**Finding the biaxial strain in the (001) plane that gives RbMnCuS2 (I-4m2) a chosen effective electron mass**

Task: find the biaxial strain in the (001) plane at which RbMnCuS2 (I-4m2) has an effective electron mass of 1.493 mₑ, give or take 0.020 mₑ. Each run uses PBE in SIESTA. Bear in mind that the runs are limited to -4.5, -3, -1.5 and 0 %.

We start at -3 %. The result is 1.685 mₑ. That is too high. A second point is needed to see the trend. At 0 % the value is 1.496 mₑ. That is close enough to 1.493 mₑ. The search stops after two runs.